Here we search for the pressure that gives PbSe (rock salt) a longitudinal speed of sound of 3.41 km/s, to within 0.02 km/s. The calculations are done with PBE, using Quantum ESPRESSO 7.5. Only the following settings are open to us for calculations: 0, 2, 4 and 6 GPa. Any answer must come from one of these.

To start, we run the calculation at 0 GPa. It gives 3.25 km/s. With 2 GPa, the next run gives 3.40 km/s. We chose this setting because the first run, made at one end of the range, gave a value that was too low, which leaves only the settings on one side. This is close enough to the target of 3.41 km/s, so the search ends after two runs.